Among 14 films with (11-20) faces, the aim is to find one with a band gap of 3.023 eV, within 0.100 eV, by calculating the band gap with HSE06 in the unnamed plane-wave code for one candidate after another. The mean nearest-neighbour distance of each candidate is known from earlier calculations and is listed below.

| candidate | crystal structure | film | mean nearest-neighbour distance (Å) |
|---|---|---|---|
| Zn4CdTeSe4(11-20) | R3m | 8.2 Å | 2.464 |
| CdCN2(11-20) | R-3m | 15.9 Å | 1.497 |
| ZnAl4As4Se(11-20) | R3m | 6.0 Å | 2.416 |
| ZnInAsTe(11-20) | R3m | 8.6 Å | 2.536 |
| Mg2CdHgTe4(11-20) | P3m1 | 9.2 Å | 2.758 |
| MgTe(11-20) | NiAs type | 6.3 Å | 2.796 |
| In4AsP3(11-20) | P3m1 | 4.2 Å | 2.498 |
| SrTa2O6(11-20) | P-31m | 5.3 Å | 1.936 |
| CaSnO3(11-20) | R-3 | 11.0 Å | 2.073 |
| CoAs2O6(11-20) | P-31m | 4.8 Å | 1.755 |
| Al2Ga3SbP4(11-20) | R3m | 7.9 Å | 2.367 |
| Zn2BeTeSe2(11-20) | P3m1 | 8.0 Å | 2.332 |
| CsIBr2(11-20) | R-3m | 9.6 Å | 2.967 |
| SnPb3O6(11-20) | R-3 | 5.9 Å | 2.066 |

The choice is guided by earlier results for films with (11-20) faces: in these, a larger mean nearest-neighbour distance mostly comes with a smaller band gap.

1. First comes MgTe(11-20), with a band gap of 1.665 eV.
2. With the result below the target, Zn2BeTeSe2(11-20) is chosen for its smaller mean nearest-neighbour distance of 2.332 Å. It gives 2.994 eV.

Since this is within the tolerance of the target value, this crystal is the one that was looked for, found after two runs.